Which compressive stress along x brings the volume per atom of InAs (zinc blende) to a set value?

We look for the compressive stress along x that brings the volume per atom of InAs (zinc blende) to 22.82 Å³, with a tolerance of 0.09 Å³. Each run uses PBE in the unnamed code. Only the settings -5, 0, 5 and 8 GPa are available for runs.

The search begins at 8 GPa, which gives 22.56 Å³. Since the first run sits at an end of the available range and falls short of the target, the search continues on the one side that is left. The next run uses 0 GPa and gives 29.60 Å³. With the target bracketed by 0 GPa and 8 GPa, you choose 5 GPa between them and obtain 22.79 Å³. The value is within the tolerance, and the search ends after three runs. Exactly 22.82 Å³ corresponds to about 4.98 GPa, interpolated between the runs.